# Determination of the strain along [1-100] under uniaxial stress yielding a specified transverse strain for Sc2TaBiN4 (P-6m2)

For Sc2TaBiN4 (P-6m2), the strain along [1-100] under uniaxial stress that brings the transverse strain to 0.8 % within 0.1 % was sought through calculations with PBE in VASP 6.6.1. Only the values -3, -1.5, +1.5 and +3 % can be sampled in the calculations.

The first run, at +3 %, gave −0.7 %. Because a crystal that is stretched in one direction usually shrinks across it, a value that is too low indicates on which side the next setting should lie. Accordingly, −1.5 % was tried, with a result of 0.4 %. A linear estimate from the last two runs places the target near −3.1 %. The run was made at −3 %, the closest setting available, and gave 0.8 %. This result is within the tolerance, so the search was concluded.